The task is to find the biaxial strain in the (010) plane that brings the phonon-limited electron mobility at 300 K in the strained plane of MgZnSeS (Pmm2) to 343.89 cm²/(V s). A deviation of up to 1.00 cm²/(V s) is accepted. We use PBEsol in Quantum ESPRESSO 7.5. For the mobility, the bands were fitted to HSE06 in VASP, and the electron–phonon couplings come from a GGA in Quantum ESPRESSO. Only the settings 0, +0.8, +1.6 and +2.4 % are available for runs.

A first run at +2.4 % gives 335.97 cm²/(V s). The search started from an extreme setting. That run gave a value that was too low. All remaining settings therefore lie on one side. The next choice was +1.6 %, which gave 344.48 cm²/(V s). The result lies within the tolerance. No further runs are needed.